## Nb5P6 (P6_3/mcm): the biaxial strain in the (0001) plane required for a given strain normal to the plane

For Nb5P6 (P6_3/mcm), the biaxial strain in the (0001) plane was sought at which the strain normal to the plane equals -1.34 %, within 0.10 %. The answer was obtained from PBEsol calculations in Quantum ESPRESSO. No runs can be made at settings other than -1.5, -0.75, +0.75 and +1.5 %.

The first run, at -1.5 %, gave 1.31 %.

So far the value is too high. The next setting, +0.75 %, was picked on the side indicated by the fact that a crystal that is stretched in a plane usually gets thinner across it, and it gave -0.57 %.

From a straight line through the last two runs, the target is expected at about +1.67 %. The closest available setting is +1.5 %, and it gave -1.27 %.

This agrees with the target of -1.34 % within the tolerance. In total, three runs were made.

A complete list of the runs is given below, in chronological order.

```
strain (%)	normal strain (%)
-1.5	1.31
0.75	-0.57
1.5	-1.27
```